# The Sommerfeld coefficient of crystals that contain molybdenum and selection of a candidate with the target value

For a set of 12 crystals that contain molybdenum, a candidate with a Sommerfeld coefficient of 0.77 mJ/(K²·mol of atoms), within 0.07 mJ/(K²·mol of atoms), was sought. The calculations were performed with w2dynamics and PBEsol+DMFT, one candidate at a time. The structures used here were obtained from a preceding relaxation with r2SCAN. DMFT describes the paramagnet at 600 K.

Values of the maximum instantaneous d-shell moment are available from earlier calculations for all candidates and are collected in the following table.

```
candidate  structure  max. instantaneous moment of a d shell (μB)
Pd4Mo           I4/m                                         1.90
Mo2SiGe         Cmmm                                         1.75
VNi4Mo          Pmmn                                         1.88
TiTaMo4         Cmmm                                         1.74
MoSiGe          F222                                         1.71
V3MoN4         P-6m2                                         1.67
ReMoB2         I-4m2                                         1.71
MoC         P6_3/mmc                                         1.73
AlMo3          Pm-3n                                         1.75
NbCo6Mo       P4/mmm                                         1.76
MoAs2           C2/m                                         1.75
WMo3           Fm-3m                                         1.75
```

Earlier results for crystals that contain molybdenum show that those with a larger maximum instantaneous d-shell moment mostly have a larger Sommerfeld coefficient. This trend was used to guide the choice of candidates. The first candidate was AlMo3, for which a Sommerfeld coefficient of 1.11 mJ/(K²·mol of atoms) was obtained. The result lay above the target. Accordingly, a candidate with a smaller maximum instantaneous d-shell moment was selected, namely MoC (1.73 μB), which gave 0.77 mJ/(K²·mol of atoms). With this value, the crystal sought was found, and no further candidates were examined.